Which of 12 crystals of four elements has a mean nearest-neighbour distance of 2.03 Å, within 0.03 Å? To answer this, we calculated the mean nearest-neighbour distance of the candidates one at a time, with r2SCAN in the unnamed code.

The following table lists the candidates together with their mean atomic mass, known in advance.

```
candidate,mean atomic mass (u)
Mg4ZrHfO8 (C2/m),35
ZnCd3SeS3 (Imm2),72
ZnGeSbP (I2_12_12_1),73
Y4Pt4Ge3Sn (P-43m),123
CsLiZnF4 (P4/mmm),40
Al5InAsN5 (P3m1),33
Al3AuAs2Se2 (P-4m2),73
Ca3Ag3AsP2 (P3),65
Ni2Pd2SiGe (P-6m2),72
Ca3CdCu2O6 (P2/m),38
Y2Sc3GaN6 (C2/m),39
V2BiSbO8 (P422),47
```

Since earlier work on crystals of four elements found that a higher mean atomic mass usually accompanies a larger mean nearest-neighbour distance, the candidates were chosen with this in mind.

We began with Y2Sc3GaN6 and obtained a mean nearest-neighbour distance of 2.23 Å. The result was too high. We therefore chose a candidate with a lower mean atomic mass, Al5InAsN5 with 33 u, and obtained 1.93 Å. Following a straight line through the previous two results, we looked for a mean atomic mass near 35 u. The best match left was Mg4ZrHfO8, with 35 u, and it gave 2.03 Å. That matches the target of 2.03 Å, and the search was complete.